**Adjusting the biaxial strain in the (0001) plane to set the band gap of ZnSnO3 (R32)**

For ZnSnO3 (R32), the aim was to find the biaxial strain in the (0001) plane at which the band gap came to 0.66 eV, to within 0.01 eV. This was done by calculations with PBEsol+D3(BJ), using GPAW 26.7.0. The crystal structures had been relaxed beforehand with PBE. No settings other than -2.4, -1.2, 0, +1.2 and +2.4 % could be used for the runs.

The first run, at 0 %, gave 0.82 eV.

As the result lay above the target and the direction was not yet known, a second run was made at +2.4 %. This gave 0.66 eV. With 0.66 eV at +2.4 %, the target was met, and no further runs were needed. The search had taken two runs.